### A wanted minimum direct gap for LaYIn2O6 (P3m1), reached by changing the pressure

Search over pressure for LaYIn2O6 (P3m1). Target minimum direct gap: 3.217 eV within 0.020 eV. Each run is an mBJ calculation in VASP 6.6.1. Geometry relaxation was done separately, using r2SCAN. The choice is limited to 0, 3, 6 and 9 GPa. Runs at other settings are not possible.

First setting 0 GPa. The value comes out as 3.073 eV. Run one was at an extreme setting. The value was below the target. Only one direction is left to search. 6 GPa was tried next. Result: 3.334 eV. By a straight line through the last two results, the target lies near 3.3 GPa. 3 GPa is the closest setting available. It yields 3.207 eV. This lies within the tolerance. The search ends.